We search 13 crystals that contain aluminium for a volume per atom of 27.3 Å³, allowing 0.7 Å³. The candidates are calculated one after another with PBE+D3, using VASP.

The following table gives the known mean atomic mass for each candidate.

```
candidate      structure  mean atomic mass (u)
AlB3As4            P-6m2                 44.89
AlBP2               P3m1                 24.93
AlBPN                R3m                 20.69
GaAlN2            P4/mmm                 31.18
AlIn7As6P2            Pm                 83.89
GaAlAs2           Pmc2_1                 61.64
AlN             wurtzite                 20.49
InAlSb2            P-4m2                 96.33
Al2Cu       antifluorite                 39.17
Al3Te4             Fd-3m                 84.48
Al4TeSeS2           P3m1                 47.33
AlIn2SbP2           Imm2                 73.39
InAlN2            P4/mmm                 42.45
```

For crystals that contain aluminium, earlier results show that mean atomic mass and volume per atom mostly rise together: a higher mean atomic mass usually means a larger volume per atom. The choice follows from this.

First, GaAlN2 is calculated. The result is 9.0 Å³. The result is below the target. We therefore turn to a crystal with a higher mean atomic mass, namely InAlSb2 (96.33 u), and obtain 32.4 Å³. A linear estimate based on the last two results points to a mean atomic mass of about 82.13 u. We take AlIn7As6P2, whose mean atomic mass of 83.89 u is closest among those left, and get 27.3 Å³. The search is therefore complete after three runs, and this crystal is the answer.